We determine the biaxial strain in the (0001) plane at which Zn3TeSeS (P3m1) has a minimum direct gap of 0.479 eV. The tolerance is 0.005 eV. Calculations use PBE+D3(BJ) as implemented in GPAW. Calculations are available only at -1.5, -0.75, 0, +0.75 and +1.5 %.

We begin with 0 %, which gives 0.438 eV.

This is below the target. We probe a second setting, +1.5 %, to find the trend. The result is 0.481 eV.

The search is complete after two runs, as this result lies within the tolerance.